Sought: the pressure that brings the lattice parameter a of Ti5Nb2C3N4 (R3m) to 3.0468 Å, within 0.0030 Å. Each run uses SevenNet-0 in SevenNet. Only the settings 0, 4, 8 and 16 GPa are available for calculation, and no values in between can be run.

The first run, at 0 GPa, gives 3.0609 Å.

It is known that pressure usually shortens the lattice parameters. Because the current value is too high, the next run used 4 GPa and obtained 3.0470 Å. That result is within the tolerance, and the search stops after two runs.